### Search for the shear strain between [0001] and [11-20] that gives CdS (wurtzite) the wanted mean nearest-neighbour distance

Using LAMMPS 22 Jul 2025 with Stillinger-Weber, a series of runs for CdS (wurtzite) was made to locate the shear strain between [0001] and [11-20] that gives a mean nearest-neighbour distance of 2.5111 Å to within 0.0008 Å. Only the settings 0, +1.5, +3 and +4.5 % were accessible in the calculations.

The search begins at 0 %, where the result is 2.5266 Å.

The first run was made at one end of the available range, and its result was too high. Only settings on one side of it therefore remain, and the next run uses +1.5 %, which gives 2.5205 Å.

Joining the last two runs by a straight line gives an estimate of about +3.8 %, and the closest setting that can be used, +4.5 %, gives 2.5106 Å.

With this value inside the tolerance, the search is complete.